**Finding the pressure that gives Cd2Sn2TeS3 (Pmmm) a chosen volume per atom**

Which pressure gives Cd2Sn2TeS3 (Pmmm) a volume per atom of 23.65 Å³, to within 0.08 Å³? PBE runs in VASP settle this. Only the settings 0, 1, 2, 3 and 4 GPa are available for runs.

The first run, at 0 GPa, gives 24.82 Å³. So far the value is too high, and pressure lowers the volume per atom. Hence the next run uses 2 GPa. Result: 23.99 Å³. The last two runs give a linear estimate of about 2.8 GPa. At 3 GPa, the nearest available setting, the result is 23.63 Å³. This lies within the tolerance of the target, so no further run is needed. Total: three runs.